Which of 13 crystals that contain nickel has a density of states near the Fermi level of 1.44 states/eV per atom, within 0.05 states/eV per atom? To find out, we calculate the density of states near the Fermi level with WC in SIESTA, one candidate at a time. The structures themselves come from an earlier relaxation with PBEsol, not from the method used for the properties.

We do not need to calculate the mean atomic mass, because it is already known for all candidates, and the table lists it.

```json
[
  {"candidate": "Ni3PdSi4 (Pm)", "mean atomic mass (u)": 49.4},
  {"candidate": "CoNi (P4/mmm)", "mean atomic mass (u)": 58.8},
  {"candidate": "Co2NiSi6 (Immm)", "mean atomic mass (u)": 38.3},
  {"candidate": "Fe2CoNi (P4/mmm)", "mean atomic mass (u)": 57.3},
  {"candidate": "LuNi5 (P6/mmm)", "mean atomic mass (u)": 78.1},
  {"candidate": "FeCo2Ni (I-4m2)", "mean atomic mass (u)": 58.1},
  {"candidate": "Sr2CoNiO6 (P4/mmm)", "mean atomic mass (u)": 38.9},
  {"candidate": "Hf2NiRu (P4/mmm)", "mean atomic mass (u)": 129.2},
  {"candidate": "NiPt (P4/mmm)", "mean atomic mass (u)": 126.9},
  {"candidate": "Co3NiSi4 (R3)", "mean atomic mass (u)": 43.5},
  {"candidate": "MnGaNi2 (I4/mmm)", "mean atomic mass (u)": 60.5},
  {"candidate": "NiPdSi2 (Pmc2_1)", "mean atomic mass (u)": 55.3},
  {"candidate": "CoNi6Pt (P4/mmm)", "mean atomic mass (u)": 75.8}
]
```

Among crystals that contain nickel, earlier results show that the density of states near the Fermi level is mostly higher when the mean atomic mass is higher. This guided which candidate we tried.

The calculation for Sr2CoNiO6, the first candidate, gives 0.79 states/eV per atom.

We need to bring the value up, so the next crystal should have a higher mean atomic mass. We pick LuNi5 (78.1 u) and get 1.00 states/eV per atom.

That is too low. The next candidate should have a higher mean atomic mass, so we choose NiPt, with 126.9 u, and obtain 1.48 states/eV per atom.

So this is the crystal that was sought, and the search ends at this point.